This section determines the share of S replaced by Se for which the lattice parameter c of LiGaS2 (I-42d) is 10.5004 Å within 0.0300 Å. All runs use PBEsol in VASP. Runs are available at 0, 25, 50, 75 and 100 % and at no intermediate or further settings.

A first run at 0 % results in 10.2136 Å.
The first run used a setting at one end of the available range, and the result was too low. Only settings on one side are therefore left, and 50 % was run next. It gave 10.4868 Å.
This meets the target within the tolerance. The search stops here, with two runs made in total.